### Finding the strain along [001] under uniaxial stress that gives IrSi2 (fluorite) a chosen uniaxial stress

The task is to find the strain along [001] under uniaxial stress at which IrSi2 (fluorite) has a uniaxial stress of 0.7 GPa, to within 0.2 GPa. The calculations use PET-OMAD-S in UPET 0.3.1. Only the following settings are available for runs: -2.4, -1.2, +1.2 and +2.4 %.

The first run, at −2.4 %, gives −1.8 GPa. At this stage the value is too low. Physics helps with the next step: more stretching needs more tensile stress. We therefore choose −1.2 %, which gives −0.9 GPa. If the value changes linearly, the target lies at about +0.9 %. So we take +1.2 %, the nearest setting, and find 0.8 GPa. The value falls within the tolerance, so no further runs are needed. In all, the search took three runs.